### Finding the biaxial strain in the (0001) plane that gives InSbSe3 (R3m) a chosen mean nearest-neighbour distance

Calculations with MACE-MPA-0+D3(BJ) in MACE 0.3.16 determine the biaxial strain in the (0001) plane that brings the mean nearest-neighbour distance of InSbSe3 (R3m) to 2.7636 Å within 0.0010 Å. Only the settings -1.5, -0.75, 0, +0.75 and +1.5 % are available for runs.

First run at 0 % gives 2.7706 Å.
The value so far is too high. Since stretching a crystal usually moves its atoms apart, the next setting is -0.75 %, which gives 2.7636 Å.
That matches 2.7636 Å within tolerance, and the search stops here, after two runs.